## Share of Au replaced by Pt and the volume per atom of Au (fcc)

The aim is to find the share of Au replaced by Pt at which the volume per atom of Au (fcc) reaches 17.8 Å³, within 0.1 Å³. Calculations with PET-MAD-S 1.6 in UPET are used to answer this. Runs can be carried out at 0, 25, 50, 75 and 100 %, and at no other settings.

The first run, at 50 %, gives 16.5 Å³.

Because the value falls short of the target and one run gives no direction, the next calculation is made at 75 %, with the result 15.8 Å³.

A linear estimate based on the last two results gives about 4 %. At 0 %, the nearest available setting, the value is 17.8 Å³.

At 0 %, the result of 17.8 Å³ lies within the tolerance, so the search is complete after three runs.

The following table collects every run described in this article, arranged in the sequence in which it was performed.

| share replaced (%) | volume per atom (Å³) |
|---|---|
| 50 | 16.5 |
| 75 | 15.8 |
| 0 | 17.8 |